## Searching crystals of space group Amm2 for a wanted formation energy

Which of 11 crystals of space group Amm2 has a formation energy of -0.51 eV/atom, within 0.04 eV/atom? We calculate the formation energy with r2SCAN in the unnamed code, one candidate at a time.

From earlier calculations, each candidate has a known volume per atom. The table collects them.

```
candidate   volume per atom (Å³)
HfVSi4                    14.546
GdYGe2                    23.065
Y2AlRe2Sb                 21.019
Ta3Nb2N5                  10.809
TiTa2N3                   10.451
Hf3WSi8                   15.628
ThLaW2B8                  11.467
HfTi3N2                   13.053
TaW2CN2                   10.483
Al2Ga2SbN3                15.902
V2CrRh5                   13.436
```

Earlier results for crystals of space group Amm2 show that those with a larger volume per atom mostly have a higher formation energy. We use this to guide the choice.

1. We start with HfVSi4. The result is -0.38 eV/atom.
2. The result is too high. We move to a smaller volume per atom and take V2CrRh5 (13.436 Å³). It gives -0.34 eV/atom.
3. V2CrRh5 moved us away from the target. The volume per atom alone does not decide the result. The search continues. We are above the target. So we look for a smaller volume per atom. ThLaW2B8, at 11.467 Å³, gives -0.52 eV/atom.

This is the crystal we were looking for.